The question here is what strain along [100] under uniaxial stress brings the uniaxial stress of ZrNbPb2O6 (P4/mmm) to -1.54 GPa, to within 0.30 GPa. Calculations with PET-OMAD-S in UPET answer it. The runs are limited to the following settings: -2.4, -1.2, +1.2 and +2.4 %.

Starting point +1.2 %, result 1.58 GPa.

More stretching needs more tensile stress. Given that the value is too high, -1.2 % is the sensible next setting, and it gives -1.51 GPa.

Close enough to the target of -1.54 GPa. Done after two runs.